This search runs through 11 crystals that contain zinc one at a time, calculating the maximum zone-centre phonon frequency without LO shift with LDA in the unnamed code, until one gives 595 cm⁻¹ within 20 cm⁻¹.

Previous calculations provide the following bulk modulus for the candidates.

```
candidate      structure  bulk modulus (GPa)
MnZnS2            P4/mmm                  89
ZnCd2Te2Se          Imm2                  53
Zn6TeSe3S2          P3m1                  71
Zn6SnO8            Fm-3m                 169
ZnCo6GeC2         P4/mmm                 272
Zn2Si       antifluorite                  90
Zn5CdTe6            C222                  59
ZnCdO2              P3m1                 130
CaZnO2              P3m1                 109
ZnAg              P4/mmm                 132
Zn6WO8             Fm-3m                 136
```

Previous results on crystals that contain zinc indicate that the maximum zone-centre phonon frequency without LO shift is mostly higher when the bulk modulus is higher. This trend directs the search.

First, ZnAg is calculated. Result: 171 cm⁻¹.

Since the value is below the target, the search moves to a higher bulk modulus. ZnCo6GeC2, at 272 GPa, yields 821 cm⁻¹.

Above target, so the next candidate is Zn6SnO8, with a lower bulk modulus of 169 GPa. It gives 599 cm⁻¹.

This crystal is the one sought, and the search stops after three runs.